### A search over biaxial strain in the (0001) plane for the wanted minimum direct gap of WMoS4 (P-6m2)

Take WMoS4 (P-6m2). We change its biaxial strain in the (0001) plane until the minimum direct gap is 2.782 eV, within 0.020 eV. The calculations are PBE0@PBE, done in GPAW. One point on the geometry. The structures come from an earlier relaxation with PBE+D3(BJ). The catch is that runs exist for -2, -1, 0 and +1 % and for nothing in between.

At 0 %, the first run gives 2.925 eV. Too high. With only one point, the direction is unclear. A second run at -2 % gives 3.208 eV. From a straight line through the last two runs, the target sits at roughly +1.0 %. Running at +1 %, the closest option, gives 2.794 eV. That is close enough to the target. The search took three runs.